The question addressed is which biaxial strain in the (0001) plane brings the volume per atom of WS2 (R3m) to 16.3 Å³, within 0.1 Å³. Answers are obtained from GFN1-xTB calculations carried out in tblite 0.8.0. Calculations are available only at the following settings: -3.6, -2.4, -1.2 and 0 %.

The first run, at 0 %, gives 16.9 Å³. So far the value is too high. It is known that stretching a crystal usually gives it more volume. The search therefore moves to -2.4 %, and the result is 16.3 Å³. The run at -2.4 % gives 16.3 Å³, which lies within the tolerance. The search thus ends after two runs.